### Tuning the minimum direct gap of Ga2In2Se3S (P3m1) by biaxial strain in the (0001) plane

We want to find the biaxial strain in the (0001) plane at which the minimum direct gap of Ga2In2Se3S (P3m1) reaches 0.62 eV, within 0.02 eV. To answer this, we run calculations with PBE+D3(BJ) in Quantum ESPRESSO 7.5. Only the settings -1.5, -1, -0.5 and 0 % are open to us for calculations.

The first run, at 0 %, gives 0.42 eV. I start at one end of the range, and the result falls short. This leaves settings on one side only. With -0.5 %, the value becomes 0.53 eV. Drawing a straight line through the last two results, we place the target at about -0.91 %. At -1 %, the nearest setting we can use, the result is 0.63 eV. The search stops here, with three runs in total, because this value matches 0.62 eV closely enough.